Adjusting pressure to reach a specified lattice parameter c in SiO2 (P6_3/mmc)

At which pressure does the lattice parameter c of SiO2 (P6_3/mmc) reach 8.37 Å, within 0.01 Å? Calculations with non-SCC DFTB in DFTB+ 25.1 are used to find it. Calculations are limited to 0, 2, 4 and 6 GPa.

A first calculation at 0 GPa yields 8.43 Å.

Value too high. The correction follows from the fact that pressure usually shortens the lattice parameters, so 4 GPa is run next and gives 8.36 Å. This is within the tolerance, and the search ends after two runs.